Question: which share of Hf replaced by Zr gives Hf3TiO8 (Immm) a maximum zone-centre vibration frequency of 800.5 cm⁻¹, to within 1.0 cm⁻¹? Runs with VASP at the PBEsol level settle it. Runs are available only at 0, 33.3, 66.7 and 100 %.

A first calculation at 33.3 % yields 796.7 cm⁻¹.

The value is too low. With only one point, the direction is unclear, so we try 100 %, which gives 779.0 cm⁻¹.

The step went astray. At 0 %, on the other side, the result is 804.0 cm⁻¹.

The search ends without a match. The target, 800.5 cm⁻¹, lies between the results for the neighbouring settings 0 % and 33.3 %, yet both miss it by more than the tolerance. 0 % comes closest, at 804.0 cm⁻¹. Linear interpolation puts the target near 16 %.